Searching among crystals of space group Pm-3m for a crystal with a chosen elastic constant C44

This workflow searches 12 crystals of space group Pm-3m for one whose elastic constant C44 equals 8.1 GPa to within 2.0 GPa, calculating candidates one after another with SevenNet-l3i5 in SevenNet 0.13.0.

The following table gives the mean nearest-neighbour distance of the candidates, taken from calculations made earlier.

```
candidate  mean nearest-neighbour distance (Å)
S                                       2.5720
Mg3SnO                                  2.3398
Sr3SnO                                  2.8059
AlIn3N4                                 2.2984
Nb4CN3                                  2.2314
Se                                      2.8277
Mg3ZnS4                                 2.6037
Sc3CdC                                  2.4711
Ca3SnO                                  2.6259
La3YO                                   2.8169
VMn3N                                   2.0058
Y4PTe3                                  3.0304
```

Among crystals of space group Pm-3m, earlier results show that those with a larger mean nearest-neighbour distance mostly have a lower elastic constant C44. This guides the choice of the next candidate.

Starting the search, Ca3SnO is calculated first and gives 35.5 GPa.

With the last result too high, Se is chosen next for its larger mean nearest-neighbour distance of 2.8277 Å. Its calculation gives 7.1 GPa.

This crystal is therefore the one the search was looking for, and the search ends after two runs.